Target: volume per atom of Zn5Cd3Se3S5 (Cm) equal to 23.55 Å³, tolerance 0.01 Å³. Variable: strain along [010] under uniaxial stress. Method: PBE. Program: VASP. Runs are available only at the following settings: -0.8, 0, +0.8 and +1.6 %.

Run 1, at -0.8 %: 23.47 Å³.
As stretching a crystal usually gives it more volume, a value that is too low indicates on which side to continue. The next run uses +0.8 % and yields 23.62 Å³.
Assuming a linear dependence between the last two runs gives +0.05 %. The closest setting available, 0 %, yields 23.55 Å³.
The tolerance is met. No further runs are made.